# Searching crystals that contain germanium for a chosen minimum direct gap

In this example we search among 9 crystals that contain germanium. The goal is a minimum direct gap of 3.5 eV, within 0.1 eV. We run revPBE calculations in SIESTA, one candidate after another.

Here is a table of the mean nearest-neighbour distance for all candidates. The values come from earlier calculations.

| candidate | mean nearest-neighbour distance (Å) |
|---|---|
| GeO2 (P6_222) | 1.785 |
| GeSiO3 (cubic perovskite) | 1.968 |
| Si3GeO8 (P2/m) | 1.815 |
| SiGeO4 (F-43m) | 1.652 |
| Si2Ge (P-3m1) | 2.420 |
| SiGeO4 (Cmmm) | 1.838 |
| GeSnO4 (I-4) | 1.835 |
| Ge3N4 (P6_3/m) | 1.875 |
| Si5GeN8 (I-4) | 1.767 |

For crystals that contain germanium, a larger mean nearest-neighbour distance mostly goes with a smaller minimum direct gap. Earlier results show this. It helps us pick the next candidate. We start with Ge3N4. The calculation gives 1.5 eV. The value lies below the target. The next candidate should have a smaller mean nearest-neighbour distance. Si5GeN8 has 1.767 Å, and it gives 3.6 eV. So this crystal matches the target of 3.5 eV. We can stop the search now.